## GeSn2C (P-4m2) and pressure: a step-by-step search for a wanted mean nearest-neighbour distance

This search asks which pressure gives GeSn2C (P-4m2) a mean nearest-neighbour distance of 2.315 Å, with a tolerance of 0.003 Å. The answer comes from a series of calculations with PBEsol in the unnamed plane-wave code. Only 0, 2, 4 and 6 GPa are available as settings for the runs, and any answer must be chosen from among them.

To get started, we calculate at 6 GPa and obtain 2.299 Å.

Since the result so far is too low and since pressure usually brings the atoms closer together, the sensible next step is 4 GPa. Running it gives 2.314 Å. The run at 4 GPa gives 2.314 Å, which meets the target, and the search ends here after two runs.